Search among crystals of two elements for a crystal with a given band gap

Among 10 crystals of two elements, a crystal with a band gap of 3.9 eV, within 0.3 eV, was sought. Candidates were calculated one after another using r2SCAN+rVV10 in the unnamed code. For each candidate, the mean atomic mass was known beforehand:

\begin{tabular}{lrr}
\hline
candidate & structure & mean atomic mass (u) \\
\hline
AuI & P4\_2/ncm & 161.9 \\
GeTe & Fm-3m & 100.1 \\
Si3N4 & P6\_3/m & 20.0 \\
AlAs & zinc blende & 51.0 \\
SiO2 & Cmc2\_1 & 20.0 \\
MgF2 & Pa-3 & 20.8 \\
LaBr2 & P6\_3/mmc & 99.6 \\
NaF & rock salt & 21.0 \\
CaF2 & Pnma & 26.0 \\
La2O3 & Ia-3 & 65.2 \\
\hline
\end{tabular}

Earlier results for crystals of two elements showed that those with a higher mean atomic mass mostly had a smaller band gap. This guided the choice of candidates. The first calculation, for Si3N4, gave 5.0 eV. The result was above the target, so the next candidate had a higher mean atomic mass. This was CaF2 (26.0 u), which gave 8.8 eV. The result for CaF2 moved away from the target, against the rule of thumb, so mean atomic mass was not all that counted. The search continued. Being too high, the value called for a crystal with a higher mean atomic mass. GeTe, at 100.1 u, was chosen and gave 0.1 eV. The last two results, joined by a straight line, suggested a mean atomic mass of about 67.7 u. The next run was therefore for La2O3, at 65.2 u, and gave 3.8 eV. This crystal was within the tolerance of the target, and the search ended after four runs.